## Finding a target volume per atom among crystals that contain oxygen

Which of 12 crystals that contain oxygen has a volume per atom of 12.1 Å³, within 0.3 Å³? The volume per atom is calculated for one candidate at a time with SevenNet-l3i5 in SevenNet 0.13.0. The table below lists the mean atomic mass already known for each candidate.

| candidate | mean atomic mass (u) |
|---|---|
| In4CO4 (Cmc2_1) | 59.48 |
| Sr3NbAlO7 (I4mm) | 41.23 |
| TiPbSO2 (Pmm2) | 63.83 |
| ZrNb2Pb3O9 (Pmm2) | 69.51 |
| MgTiO3 (R-3) | 24.03 |
| In2O3 (C2/m) | 55.53 |
| KTaO3 (C2/m) | 53.61 |
| HfTiO4 (R-3m) | 48.39 |
| Li4TiS3O (Cmc2_1) | 20.87 |
| SiGe3O8 (P2/m) | 31.16 |
| TaNb5S4O4 (Pm) | 59.84 |
| Ba2SnO4 (I4/mmm) | 65.34 |

Trend from earlier results, limited to crystals that contain oxygen: higher mean atomic mass, mostly larger volume per atom. Candidates are picked accordingly.

Run 1 is SiGe3O8. Its volume per atom is 9.3 Å³.

This is too low, so the next candidate has a higher mean atomic mass: HfTiO4, with 48.39 u. It gives 10.1 Å³.

Too low. The next choice is In4CO4, whose mean atomic mass is higher at 59.48 u. It yields 19.1 Å³.

A linear estimate from the last two results gives a mean atomic mass of about 50.85 u. The closest remaining candidate is KTaO3 (53.61 u), which yields 16.3 Å³.

After four runs, no match was found. The results so far and the rule that guided the search place the wanted mean atomic mass between 48.39 u and 53.61 u, and no untried candidate falls in that range. The closest result was that of HfTiO4, at 10.1 Å³.